**Finding the thickness of a film with (11-20) faces that gives ZnGeN2 (R3m) a chosen mean nearest-neighbour distance**

We want to know at which thickness of a film with (11-20) faces the mean nearest-neighbour distance of ZnGeN2 (R3m) reaches 1.8645 Å, within 0.0004 Å. We answer this with PBE calculations in Quantum ESPRESSO 7.5. Runs are available at 4.8, 6.4, 8.1 and 9.7 Å and at no other settings.

The search opens with a run at 6.4 Å, which gives 1.8558 Å. That is below the target. To learn which way to go we need a second point, and at 4.8 Å the result is 1.8415 Å. The last step went the wrong way, so the next run is at 8.1 Å, on the other side. It gives 1.8644 Å. This is within the tolerance, so the search is complete.